For Ba2TaBiO6 (P4/mmm), find the pressure that gives a lattice parameter a of 4.3280 Å, to within 0.0050 Å. You compute each setting with CHGNet 0.3.0 in the chgnet package. You can run the calculation only at 0, 3, 6 and 12 GPa.

The search begins at 12 GPa, which gives 4.2254 Å. So far the result is too low. We know that pressure usually shortens the lattice parameters. This tells us which side to search, and the next run uses 6 GPa, which gives 4.2699 Å.

A straight line through the two latest points meets the target at roughly −1.8 GPa. At 0 GPa, the nearest setting, the result is 4.3284 Å. That meets the target within the tolerance. The search ends here, after three runs.